## Finding a crystal with a wanted band gap among crystals that contain sulfur

We want to find, among 13 crystals that contain sulfur, one with a band gap of 2.8 eV give or take 0.1 eV. Each candidate is calculated in turn using GPAW 26.7.0 with PBE0@PBE. Structure relaxation was done in an earlier step, using PBEsol.

Each candidate's mean atomic mass is available from the outset and is listed below.

| candidate | structure | mean atomic mass (u) |
|---|---|---|
| Cd8TeSe4S3 | R3m | 90 |
| Nb2B2SO7 | Cm | 29 |
| Zn6Te2Se3S | C2 | 76 |
| SiSnSe2S2 | C2 | 61 |
| CdSO4 | Pmn2_1 | 35 |
| Pb2TeS | C2/m | 144 |
| MgZn4CdS6 | C2 | 49 |
| ZrHfSO3 | Pmm2 | 58 |
| Zn3Te2S | I-4m2 | 81 |
| NaHS | Pbcm | 19 |
| Zn3TeSeS | P3m1 | 72 |
| Ag4SO | P-43m | 80 |
| Zn3Se2S | Imm2 | 64 |

Earlier results for crystals that contain sulfur show that those with a higher mean atomic mass mostly have a smaller band gap. This guides which candidate to try next.

We start with Zn3Se2S, which gives 3.3 eV. Above target. Going to a higher mean atomic mass, we calculate Zn6Te2Se3S (76 u) and get 2.9 eV. This crystal meets the target within the tolerance. The search took two runs in total.